**Matching a set maximum atomic spin moment among crystals of space group R3m**

Among 11 crystals of space group R3m, the search looks for a maximum atomic spin moment of 1.891 μB, within 0.080 μB. Each candidate is calculated in turn with r2SCAN+rVV10 in VASP. Structural relaxation used a different method, PBEsol. Known density of states near the Fermi level of the candidates, from earlier calculations, is listed below.

| candidate | DOS within 0.2 eV of the Fermi level (states/eV per atom) |
|---|---|
| CoNi2Ru | 1.1 |
| Ni2CuRu | 1.1 |
| Co3Sn2TeSe | 0.5 |
| BiFeO3 | 0.3 |
| CoNi2Cu | 0.9 |
| Co3PtRh | 0.9 |
| AlFe4Pd2Bi | 0.4 |
| InFeO3 | 0.4 |
| ZnFeTe2 | 0.4 |
| FeCoNi2 | 0.9 |
| ZnCoTe2 | 0.5 |

Earlier results for crystals of space group R3m show that those with a higher density of states near the Fermi level mostly have a smaller maximum atomic spin moment. This guides the choice here. Calculated first, AlFe4Pd2Bi has a maximum atomic spin moment of 3.070 μB. The result exceeds the target, so the search moves to a higher density of states near the Fermi level: CoNi2Cu (0.9 states/eV per atom) yields 1.892 μB. With this result the search is complete: this crystal meets 1.891 μB.